# Share of Sc replaced by In as a route to a target lattice parameter b in Sc3AlN4 (Pmmm)

The share of Sc replaced by In is varied until the lattice parameter b of Sc3AlN4 (Pmmm) comes to 4.52 Å, within 0.01 Å. The runs use PBE in VASP 6.6.1. The available settings are 0, 33.3, 66.7 and 100 %, and no others can be run.

A first run at 0 % gives 4.47 Å.

An end setting was tried first, and the value it gave lies below the target. The remaining candidates are therefore all on one side. 33.3 % is next and yields 4.52 Å. This result is close enough to the target, so no further run is needed.